The question is which of 9 films that contain boron has an electron affinity of 4.9 eV, within 0.1 eV. The electron affinity is calculated with LDA in CP2K 2026.2, one candidate at a time. Earlier calculations give the mean nearest-neighbour distance of every candidate, listed below.

| candidate | crystal structure | film | mean nearest-neighbour distance (Å) |
|---|---|---|---|
| Al5Ga3B2N10(11-20) | – | 8 Å, B at the surface | 1.73 |
| AlBBiAs(11-20) | R3m | 5.9 Å | 2.13 |
| B6P(0001) | R-3m | 7.9 Å | 1.71 |
| Al3InBAs5(11-20) | R3m | 5.9 Å | 2.30 |
| BAs(110) | zinc blende | 6.8 Å | 2.00 |
| Al2In2BAs5(010) | Cm | 6.0 Å | 2.32 |
| BSbO4(100) | I-4 | 12.0 Å | 1.52 |
| Ga2BSb2As(100) | Imm2 | 7.9 Å | 2.25 |
| AlGaB2N4(11-20) | P3m1 | 7.2 Å | 1.59 |

The choice is guided by a trend seen in earlier results for films that contain boron: a larger mean nearest-neighbour distance mostly goes with a larger electron affinity.

For Al3InBAs5(11-20), the first candidate, the calculation gives 4.7 eV. The value falls short, so the choice falls on Al2In2BAs5(010), which has a larger mean nearest-neighbour distance of 2.32 Å. It gives 4.9 eV. With that, the search is over, since this crystal meets the target within tolerance.